Selecting among crystals that contain gallium by volume per atom

Here the aim is to find, among 12 crystals that contain gallium, one with a volume per atom of 21.956 Å³, within 0.700 Å³. The calculations use WC in GPAW 26.7.0 and cover one candidate at a time.

The table below lists the mean atomic mass of each candidate. These values are already known.

\begin{tabular}{lrr}
\hline
candidate & structure & mean atomic mass (u) \\
\hline
GaSiCN & P3m1 & 30.96 \\
YScGaN3 & P3m1 & 40.93 \\
ZnGaInTe4 & I-4 & 108.62 \\
LiGaS2 & I-42d & 35.20 \\
MnGaPd2 & Heusler & 84.38 \\
GaIn3Sb2As2 & Cm & 100.94 \\
AlGaAsP & P3m1 & 50.65 \\
GaCuSe2 & I-42d & 72.80 \\
CaGa5 & F-43m & 64.78 \\
LuGaO3 & cubic perovskite & 58.54 \\
Ga3Sb2P & Imm2 & 80.61 \\
AlGa2Sb2As & P3m1 & 80.81 \\
\hline
\end{tabular}

For crystals that contain gallium, a higher mean atomic mass mostly goes with a larger volume per atom. The search uses this as a guide.

ZnGaInTe4 is the first candidate. Its volume per atom is 30.839 Å³.

The result is too high. The next candidate is Ga3Sb2P, with a lower mean atomic mass of 80.61 u. It gives 25.612 Å³.

A straight line through the last two results puts the target at a mean atomic mass of about 61.02 u. Of the candidates left, LuGaO3 comes nearest, at 58.54 u. It gives 11.111 Å³.

A linear estimate from the last two results places the target near a mean atomic mass of 75.05 u. The closest remaining candidate is GaCuSe2 (72.80 u). It gives 21.729 Å³.

The result for GaCuSe2 is 21.729 Å³. This meets the target.